This entry looks for the share of S replaced by Se at which LaSO (Cmce) has a Debye temperature of 301 K, within 2 K. The runs use SevenNet-l3i5 in SevenNet. Calculations can be run at 25, 50, 75 and 100 % and at no other settings.

The first run, at 25 %, gives 305 K. The first run sat at the edge of the available settings. It came out too high. Settings on only one side are left to try. The run with 50 % gives 296 K. Between 25 % and 50 % there is no further setting. The target of 301 K lies between their two results. Each misses it by more than the tolerance. The closer is 25 %, giving 305 K. A linear estimate places the target near 36 %.